# Tuning the band gap of TaNbO5 (P2_1/m) by biaxial strain in the (001) plane

For TaNbO5 (P2_1/m), the biaxial strain in the (001) plane is sought that gives a band gap of 1.74 eV to within 0.02 eV. Each setting is evaluated with PBE in GPAW. Runs can be carried out at -1.5, 0, +1.5 and +3 %, and at no other settings.

The first run, at 0 %, gives 1.94 eV. A second run at +3 % serves to find the direction, as the first value is too high. This run yields 1.62 eV.

A linear estimate based on the last two results gives about +1.9 %. At +1.5 %, the nearest available setting, the value is 1.73 eV. In total three runs were needed, as this result falls within the tolerance.